Among 11 crystals that contain scandium, we look for one with an effective electron mass of 0.204 mₑ, to within 0.010 mₑ. Calculations use PBE in VASP, one candidate per run. Structural relaxation was done beforehand, with PBEsol. Earlier calculations give the following values of band gap for the candidates:

| candidate | band gap (eV) |
|---|---|
| Sc3Al2InN6 (C2/m) | 0.834 |
| ScGaO3 (R32) | 3.970 |
| Sc2GaIn2N5 (Cm) | 1.714 |
| Li2ScInO4 (I-4m2) | 3.064 |
| Y2ScInN4 (C2/m) | 0.915 |
| ScInSi2O7 (C2) | 3.710 |
| Sc2InN3 (P-3m1) | 1.020 |
| YSc2AlN4 (I-4m2) | 0.396 |
| ScAlO3 (R3) | 4.450 |
| YSc2In2N5 (C2/m) | 1.417 |
| Sc5InN6 (C2/m) | 0.634 |

Earlier results for crystals that contain scandium show that those with a larger band gap mostly have a larger effective electron mass. We use this to guide the choice.

We start with ScInSi2O7. Its effective electron mass comes out as 0.539 mₑ. The value is above the target. A smaller band gap is therefore sought, and Li2ScInO4 (3.064 eV) is calculated next, giving 0.430 mₑ. Drawing a straight line through the two latest results gives a band gap of about 1.725 eV. We take Sc2GaIn2N5, at 1.714 eV the closest of those left, and get 0.205 mₑ. The value is within the tolerance, so the search ends with this crystal after three runs.